The lattice parameter a of Re (hcp) as the pressure is varied

In this exercise we ask at which pressure the lattice parameter a of Re (hcp) reaches 2.729 Å, within 0.001 Å. We answer the question with PET-OMAD-S calculations in UPET. The calculations in this exercise can only be run at the following settings: 0, 2, 4, 6 and 8 GPa.

As a starting point we take 0 GPa, and the result is 2.751 Å.

Since the value is too high and pressure usually shortens the lattice parameters, there is no need to test settings on the other side. The next run, at 4 GPa, produces 2.740 Å.

The linear estimate based on the last two runs is about 8.0 GPa. Since 8 GPa is the nearest setting we have, we run there and find 2.728 Å.

This meets the target of 2.729 Å within the tolerance, and the search is complete.